A target density among crystals that contain copper

The task is to find, among 13 crystals that contain copper, a crystal with a density of 12.102 g/cm³, to within 0.200 g/cm³. Each candidate is calculated separately with PBEsol in VASP. The mean atomic mass is already known for every candidate. It is listed below.

```
candidate     structure  mean atomic mass (u)
Cu7W              Fm-3m                    79
NiCu2Hg          P4/mmm                    97
Co3Cu3O8           R-3m                    35
Ni2Cu3             R-3m                    62
NiCu          CsCl type                    61
InCu2              C2/m                    81
Zn2CuAs2O8          P-1                    36
MgCu2SeS2         I-4m2                    49
CuTe        zinc blende                    96
Al2CuPtRu2        P-4m2                    86
Ti3Cu2           I4/mmm                    54
AlNiCu             Fmmm                    50
ZnCuSn4O10         Amm2                    48
```

In earlier results for crystals that contain copper, crystals with a higher mean atomic mass mostly show a higher density. The choice of candidate follows this trend.

First in line is Co3Cu3O8. The calculated density is 6.162 g/cm³. Too low. To bring the value up, we move to a higher mean atomic mass. The next candidate is Al2CuPtRu2 with 86 u, and it gives 8.859 g/cm³. The result falls short of the target. So we look for a higher mean atomic mass and take NiCu2Hg, with 97 u. Its result is 12.154 g/cm³. This is within the tolerance of the target, so this crystal is the one we were looking for.